Setting the ionisation energy of MnSb2F12 (single layer) by strain along the line at right angles to a shortest lattice vector under uniaxial stress

For MnSb2F12 (single layer), the strain along the line at right angles to a shortest lattice vector under uniaxial stress is varied until the ionisation energy equals 9.908 eV within 0.004 eV. Each run is an HSE03 calculation in the unnamed code. Structures: relaxed in advance with r2SCAN, not with the method used for these values. The set of permitted settings is -0.75, 0, +0.75 and +1.5 %. Runs outside this set are not possible.

The first run, at +0.75 %, gives 9.877 eV. Too low. To establish the direction, the next run is at 0 %, which gives 9.848 eV. By a linear estimate, the target lies at about +1.55 %. Running at the nearest available setting, +1.5 %, gives 9.906 eV. This is within tolerance of the target, and the search ends.